**Density among crystals that contain hydrogen**

Among 12 crystals that contain hydrogen, the target is a density of 1.9 g/cm³ to within 0.4 g/cm³. Calculations use PBE in VASP and treat one candidate at a time.

Already available is the mean atomic mass of every candidate, as shown below.

| candidate | structure | mean atomic mass (u) |
|---|---|---|
| Mg12H | Pm | 22.51 |
| K3HF4 | Immm | 24.29 |
| SmHf2H | R-3m | 127.09 |
| DyAgH2 | P6_3/mmc | 68.10 |
| Sc3H | I4/mmm | 33.97 |
| Ta2H3 | P-3m1 | 72.98 |
| CdH2O2 | I4/mmm | 29.28 |
| Tl2Sn2H5 | P4/mmm | 72.36 |
| SmH3 | Cu3Au type | 38.35 |
| AlH3 | P4/mbm | 7.50 |
| LiHF2 | R-3m | 11.49 |
| LiBH3 | Imma | 4.15 |

Within crystals that contain hydrogen, earlier results link a higher mean atomic mass to a higher density in most cases. Candidates are chosen with this in mind.

We start with CdH2O2: 6.5 g/cm³. Since the value is above the target, the next candidate has a lower mean atomic mass: LiBH3 at 4.15 u, giving 1.2 g/cm³. Linear estimate from the last two results: a mean atomic mass of about 7.47 u. Nearest remaining candidate: AlH3 (7.50 u). Result: 1.3 g/cm³. Too low. Next is LiHF2, whose mean atomic mass is higher at 11.49 u. Result: 2.2 g/cm³. With this result the crystal in question is found, after four runs.